This entry searches for the pressure at which the volume per atom of Al (fcc) is 14.496 Å³, allowing 0.200 Å³. AM05 calculations in SIESTA 5.4.2 supply the values. The calculations can be set up at 0, 4, 8 and 16 GPa, and at no other settings.

The first run, at 16 GPa, gives 14.021 Å³. The value so far is too low. Since pressure lowers the volume per atom, the next run moves to 8 GPa, which gives 14.778 Å³. Between 8 GPa and 16 GPa the result passes the target of 14.496 Å³, but neither of these two neighbouring settings lands within the tolerance. The nearest result is 14.778 Å³, from 8 GPa. A straight-line estimate puts the target at about 11.0 GPa.